Finding the pressure at which Ni2PbO3 (Cmmm) reaches a target lattice parameter c

At which pressure does the lattice parameter c of Ni2PbO3 (Cmmm) reach 3.5621 Å, within 0.0080 Å? Calculations with r2SCAN in VASP answer this. Calculations can be done at 0, 2, 4 and 6 GPa and at no other setting.

The first value, obtained at 0 GPa, is 3.7292 Å.

It is known that pressure usually shortens the lattice parameters. With the current value too high, the search continues at 4 GPa, which yields 3.6124 Å.

A linear estimate from the last two runs puts the target at about 5.7 GPa. The nearest available setting, 6 GPa, gives 3.5611 Å.

This is within the tolerance, and the search ends.